Among 12 crystals of space group Pm, we look for one with a maximum zone-centre phonon frequency without LO shift of 469.9 cm⁻¹, within 30.0 cm⁻¹. The maximum zone-centre phonon frequency without LO shift is calculated with PBEsol in the unnamed code for one candidate after another. Before any calculation, we already know the mean atomic mass of each candidate, as listed below.

| candidate | mean atomic mass (u) |
|---|---|
| Cd4SeS3 | 78.1 |
| HfTi2NiSi4 | 55.7 |
| Si7PbC8 | 31.2 |
| Hf2GeN4 | 69.4 |
| NiPdSiGe | 66.5 |
| Ti2NiPdSi4 | 46.6 |
| Ba4ClF7 | 59.8 |
| Al5B3N8 | 17.5 |
| Zn4TeSe2S | 72.4 |
| Sc3Al5N8 | 23.9 |
| Al2Ga4Sb3P3 | 65.9 |
| Ga2In2SbAs3 | 89.5 |

Earlier results for crystals of space group Pm show that those with a higher mean atomic mass mostly have a lower maximum zone-centre phonon frequency without LO shift. We use this to guide the choice.

1. The first candidate is Ba4ClF7, and its maximum zone-centre phonon frequency without LO shift comes out as 334.2 cm⁻¹.
2. Too low, then, and so the next candidate should have a lower mean atomic mass. We take Ti2NiPdSi4 (46.6 u) and find 462.8 cm⁻¹.

That is close enough to the target of 469.9 cm⁻¹, so this crystal is our answer.